Choosing the biaxial strain in the (10-10) plane for a wanted minimum direct gap of Li4NCl (R-3m)

Which biaxial strain in the (10-10) plane brings the minimum direct gap of Li4NCl (R-3m) to 3.58 eV, within 0.02 eV? PBE0@PBE calculations in GPAW give the answer. Relaxation of the structures was done earlier with PBEsol, not with the method used here. Settings are limited to -1.5, 0, +1.5 and +3 %.

Starting at 0 % gives 3.78 eV. This is above the target. With a single run the direction is unclear, so +3 % is tried next: 3.57 eV. That is close enough to the target of 3.58 eV, and the search stops after two runs. Exactly 3.58 eV would lie at about +2.86 %, interpolated between runs.